Using MACE with MACE-MPA-0, we looked for the strain along [110] under uniaxial stress at which AlCuPt2 (P4/mmm) attains a volume per atom of 14.21 Å³, accepting results within 0.01 Å³. Runs are available at -1.5, 0, +1.5 and +3 % and at no other settings.

At +1.5 %, the starting point, the result is 14.16 Å³.

The value so far is too low. Since stretching a crystal usually gives it more volume, the next run moved to +3 %, which gave 14.21 Å³. This meets the target of 14.21 Å³ within the tolerance, which concludes the search.